There are 12 candidates, all of them crystals that contain indium. We want one with a volume per atom of 22.8 Å³, accurate to 0.4 Å³. The calculations use PBE+D3(BJ), run in GPAW. We already have the mean atomic mass for each crystal. It is shown in the table.

| candidate | structure | mean atomic mass (u) |
|---|---|---|
| LiInTe2 | P3m1 | 94.2 |
| InSe | R3m | 96.9 |
| InSb3Te4Se2 | Cm | 114.8 |
| InP | rock salt | 72.9 |
| LuInCu2 | Heusler | 104.2 |
| InPTe2S2 | C2 | 77.5 |
| In3Se2S | Cm | 89.1 |
| InSbTe3 | R3m | 123.9 |
| Ga7InS8 | P3m1 | 53.7 |
| InCuI2Br2 | P2/m | 98.7 |
| Ga3InSeS3 | P3m1 | 62.4 |
| AlIn3TeSe3 | P3m1 | 92.0 |

Earlier results give us a guide for crystals that contain indium. The mean atomic mass and the volume per atom mostly rise together in them. So a higher mean atomic mass points to a larger volume per atom.

The search begins with InCuI2Br2, which gives 29.8 Å³.

The last result lies above the target. We pick Ga3InSeS3, since its mean atomic mass of 62.4 u is lower. Its result is 23.6 Å³.

A linear estimate from the last two results suggests a mean atomic mass of about 57.7 u. Among those left, Ga7InS8 is nearest, at 53.7 u. Its result is 22.2 Å³.

Step one is to fix the range. By the search rule and the results so far, the mean atomic mass of the wanted crystal lies between 53.7 u and 62.4 u. Step two is to compare the untried candidates with this range. No candidate falls within it. The closest result stays with Ga7InS8, at 22.2 Å³.